Determination of the biaxial strain in the (0001) plane at which LaLuO3 (P3m1) attains a specified mean nearest-neighbour distance

The biaxial strain in the (0001) plane at which the mean nearest-neighbour distance of LaLuO3 (P3m1) reaches 2.2881 Å, within 0.0004 Å, is sought. It is determined by calculations with PBE+D3(BJ) in CP2K. Only the settings -0.75, 0, +0.75 and +1.5 % can be used for runs.

The search is begun at 0 %, where 2.2867 Å is found. A value that is too low has been obtained up to this point. Given that stretching a crystal usually moves its atoms apart, the next run is made at +0.75 %. The result is 2.2883 Å. The target of 2.2881 Å is thus reached within the tolerance, and the search ends here. Interpolation between the calculated points places exactly 2.2881 Å at roughly +0.656 %.